Among 9 crystals of space group C2/m that contain palladium, we want one whose minimum optical phonon frequency is 74.2 cm⁻¹, within 2.0 cm⁻¹. The minimum optical phonon frequency is calculated for each candidate in turn, with EAM in LAMMPS. The mean atomic mass of each candidate is already known and is listed below.

\begin{tabular}{lr}
\hline
candidate & mean atomic mass (u) \\
\hline
AgAuPd2 & 129.4 \\
FePd & 81.1 \\
Ni3Pd2 & 77.8 \\
Ni8Pd3Pt & 82.0 \\
Fe4NiPd2Pt & 86.2 \\
Ni2PdPt & 104.7 \\
Fe2CoNi3Pd2 & 69.9 \\
Co3Pd2 & 77.9 \\
Au3Pd2 & 160.8 \\
\hline
\end{tabular}

Earlier work on crystals of space group C2/m that contain palladium gives a useful rule of thumb: higher mean atomic mass, mostly lower minimum optical phonon frequency. That is what steers the next pick.

1. We start with Co3Pd2. Its minimum optical phonon frequency is 134.9 cm⁻¹.
2. Too high. Next is Au3Pd2, whose mean atomic mass is higher at 160.8 u, and it gives 65.7 cm⁻¹.
3. That is too low, so we move to a crystal with a lower mean atomic mass: AgAuPd2, at 129.4 u. It gives 73.0 cm⁻¹.

This crystal fits the requirement, which wraps up the search after three runs.